Biaxial strain in the (0001) plane required for a target density of ZnS (P6_3mc)

At which biaxial strain in the (0001) plane does the density of ZnS (P6_3mc) reach 4.15 g/cm³, within 0.01 g/cm³? Calculations with PBEsol in GPAW answer this. The accessible settings are limited to 0, +1.2, +2.4 and +3.6 %.

Starting at 0 % gives 4.21 g/cm³.

Because stretching a crystal usually lowers its density, a value that is too high calls for a move to +2.4 %. That setting gives 4.08 g/cm³.

A linear estimate from the last two runs puts the target near +1.1 %. The closest setting available is +1.2 %, which gives 4.15 g/cm³.

The target of 4.15 g/cm³ is met at +1.2 % with 4.15 g/cm³, after three runs.